## Matching of a target isotopically pure lattice thermal conductivity at 300 K within a set of crystals that contain aluminium

Among 14 crystals that contain aluminium, the one with an isotopically pure lattice thermal conductivity at 300 K of 58 W/(m K), within 2 W/(m K), is sought. The isotopically pure lattice thermal conductivity at 300 K is calculated for one candidate at a time with r2SCAN in the unnamed plane-wave code. For all candidates, the mean atomic mass is available beforehand. The values are listed below.

```
candidate    structure  mean atomic mass (u)
Al5InAs6          C222                    58
Al2In3N5           R3m                    47
AlGa3P4            R3m                    45
AlGaSbP           P3m1                    62
Al2Ga2SbAs3       Amm2                    67
Al2PN           Pmn2_1                    25
Al2GaInP4        P-4m2                    45
Al2GaIn2N5         R3m                    42
AlCd2AgSe4       I-42m                    84
Al3Sb2As          Imm2                    67
AlGa2InP4         P3m1                    51
AlGaIn4As6        P3m1                    84
Al3InAs4          Pmm2                    62
AlGa3InN5          R3m                    42
```

Earlier results for crystals that contain aluminium show that those with a higher mean atomic mass mostly have a lower isotopically pure lattice thermal conductivity at 300 K. This was used to guide the choice of candidates.

For Al2Ga2SbAs3, the first candidate, the isotopically pure lattice thermal conductivity at 300 K is calculated to be 30 W/(m K). With the result below the target, AlGa3InN5 is selected next for its lower mean atomic mass of 42 u. This yields 75 W/(m K). The straight line through the latest two results reaches the target near a mean atomic mass of 51 u. AlGa2InP4, whose mean atomic mass of 51 u is the closest of the remaining candidates, is calculated next and gives 42 W/(m K). A linear estimate from the two most recent results points to a mean atomic mass of about 47 u. The nearest remaining candidate is Al2In3N5, with 47 u, for which 48 W/(m K) is obtained. A crystal with a lower mean atomic mass is required because the result lies below the target. AlGa3P4, with a mean atomic mass of 45 u, is calculated next and gives 57 W/(m K). As this value lies within the tolerance of the target, the search among the crystals was concluded with this candidate.